The task is to find which of 12 crystals that contain cadmium has an elastic constant C11 of 146.35 GPa, within 8.00 GPa. The elastic constant C11 is calculated for one candidate at a time with MACE-MPA-0 in MACE.

Values of formation energy for each candidate, from earlier calculations, are listed below.

\begin{tabular}{lr}
\hline
candidate & formation energy (eV/atom) \\
\hline
ZnCdGe2O6 (R3) & -1.634 \\
Sc4ZnCdO8 (R3m) & -2.926 \\
Mg3Cd2Te2Se3 (R3m) & -0.881 \\
MgCdHg8Se10 (P3m1) & -0.357 \\
Ti4CdP4S (I4/mmm) & -0.656 \\
ZnCdHgTe3 (P3m1) & -0.375 \\
Cd6PtRuC2 (P4/mmm) & 0.921 \\
CdSnTeSe (R3m) & -0.388 \\
Cd5Te4Se (I-4m2) & -0.512 \\
BaSrCd4As4 (P-3m1) & -0.639 \\
CdSe (zinc blende) & -0.637 \\
Zn2CdO3 (P6\_3mc) & -1.392 \\
\hline
\end{tabular}

Earlier results show that elastic constants C11 of crystals that contain cadmium mostly fall as their formation energies rise. The choice of candidates follows this. Starting with CdSe, the result is 47.66 GPa. The result falls short of the target. The next candidate has a lower formation energy: ZnCdGe2O6 (−1.634 eV/atom), which gives 277.68 GPa. From a straight line through the two most recent results, the target lies at a formation energy of about −1.065 eV/atom. The next run is therefore Mg3Cd2Te2Se3 (formation energy −0.881 eV/atom), giving 62.77 GPa. A linear estimate from the last two results gives a formation energy of roughly −1.174 eV/atom. The closest remaining candidate is Zn2CdO3 (−1.392 eV/atom), with a result of 148.72 GPa. With this result the target of 146.35 GPa is met. This is the crystal sought.